We search 14 point defects in crystals that contain oxygen for a maximum gap near the Fermi level of 4.1 eV, allowing a deviation of 0.1 eV. The calculations, one candidate at a time, use r2SCAN0 in the unnamed plane-wave code. Before starting, we gather the change in volume per atom of each candidate from earlier calculations in the following table.

```
candidate   crystal structure                      defect  change in volume (%)
GeO2                 P4_2/mnm  Na-doped, cell of 48 atoms                  2.77
PbTiO3                   P4mm  Sc-doped, cell of 40 atoms                 -0.11
Ba3V2O8                  R-3m                     3.12% P                  3.49
NbGaO4                   C2/m  Se-doped, cell of 36 atoms                  3.84
InGaZnO4                  R3m  Li-doped, cell of 49 atoms                  0.06
Ca2PtO4                  Pbam   N-doped, cell of 28 atoms                  0.39
WO3                    P4/ncc  Rh-doped, cell of 32 atoms                 -0.90
AlAgO2                 Pna2_1  Ga-doped, cell of 32 atoms                  0.79
Ba3SrTa2O9             P6_3/m  Se-doped, cell of 30 atoms                  3.30
Ta2VO6               P4_2/mnm  Nb-doped, cell of 36 atoms                 -0.08
CaNi4O8                  R-3m   S-doped, cell of 26 atoms                  1.58
ZrSiO4               I4_1/amd   C-doped, cell of 36 atoms                  1.35
Bi2SiO5                Cmc2_1  Ge-doped, cell of 32 atoms                  1.71
Sc2O3                    C2/m  Se-doped, cell of 45 atoms                  3.32
```

The choice of candidates is guided by earlier results for point defects in crystals that contain oxygen, in which a larger change in volume per atom mostly comes with a larger maximum gap near the Fermi level.

We start with S-doped CaNi4O8, whose maximum gap near the Fermi level comes out as 2.6 eV. The result lies below the target. Following the rule of thumb, we pick a crystal whose change in volume per atom is larger, namely Se-doped NbGaO4 (3.84 %), and obtain 4.1 eV. This crystal is therefore the one we were looking for, and the search ends here.